Among 14 crystals that contain aluminium, the one with a formation energy of -1.594 eV/atom is to be found, to within 0.060 eV/atom. The candidates are calculated one at a time in ABINIT 10.8.3 with PBEsol. The mean nearest-neighbour distance of each candidate is known from earlier calculations and is listed in the following table.

| candidate | structure | mean nearest-neighbour distance (Å) |
|---|---|---|
| ScAlGa2N4 | Cmmm | 2.08 |
| Al2AsP | Pmn2_1 | 2.39 |
| Al2InAsP2 | P3m1 | 2.43 |
| TiAl2Ag | P-6m2 | 2.78 |
| Sc2AlN3 | I4/mmm | 2.09 |
| AlGaInN3 | P3m1 | 1.94 |
| YScAlN3 | Imm2 | 2.15 |
| Al6AsN5 | P31m | 1.94 |
| Al2AsP | Pmm2 | 2.41 |
| AlPS4 | I-4 | 2.09 |
| Al4SbAs3 | I-42m | 2.48 |
| AlRh | CsCl type | 2.57 |
| ScAlN2 | R-3m | 2.11 |
| Li3Al2GaO6 | Cm | 1.78 |

In earlier results for crystals that contain aluminium, crystals with a larger mean nearest-neighbour distance mostly showed a higher formation energy. Candidates are therefore picked with this trend in mind.

To begin with, the formation energy of ScAlN2 is calculated. It is -1.689 eV/atom.

A larger mean nearest-neighbour distance should bring the value up, so YScAlN3 is chosen, with 2.15 Å. Its result is -1.594 eV/atom.

This crystal is therefore the one that was looked for, and the search is complete.